This example shows how to search 9 crystals that contain boron for a minimum direct gap of 2.398 eV, to within 0.090 eV, by calculating the minimum direct gap of one candidate at a time with MS-PBEl in VASP. The table below lists the mean atomic mass of each candidate, which is already known.

```
candidate    structure  mean atomic mass (u)
AgSiBO4            I-4                    30
GaB2Sb3           Imm2                    76
AgSnBO4            I-4                    43
BAs           wurtzite                    43
BAs        zinc blende                    43
GaB2As3           Imm2                    53
CuBSe2           I-42d                    58
AgGeBO4            I-4                    36
GaB2P3            Imm2                    31
```

Among crystals that contain boron, a higher mean atomic mass has mostly gone with a smaller minimum direct gap in earlier results, and this helps us decide what to try next.

Our first calculation is for CuBSe2, and it gives 1.694 eV. That falls short of the target, so we choose a candidate with a lower mean atomic mass, namely GaB2As3 at 53 u. The calculation gives 1.075 eV. The result for GaB2As3 has moved away from the target, against the rule of thumb, so mean atomic mass is not all that counts. We carry on with the search. Since the value is too low, we look for a lower mean atomic mass. AgGeBO4 has 36 u, and its result is 2.406 eV. This is close enough, so this crystal is our answer after three runs.